Finding the pressure that gives LaN (CsCl type) a target shortest interatomic distance

For LaN (CsCl type), I searched for the pressure that brings the shortest interatomic distance to 2.445 Å ± 0.020 Å. All runs used PBEsol in the unnamed code. The available settings are limited to -2, -1, 0, 3, 7, 15, 30, 50, 75 and 100 GPa, and I have no runs at any other value.

Starting point: 30 GPa, result 2.567 Å. At this point the result is too high. I know that pressure usually brings the atoms closer together, so the next setting to try is 100 GPa. It gave 2.402 Å. From a straight line through the last two runs I expected the target near 81.8 GPa. The run at 75 GPa, the nearest setting, gave 2.448 Å. The result lies within the tolerance of the target, so no further runs are needed.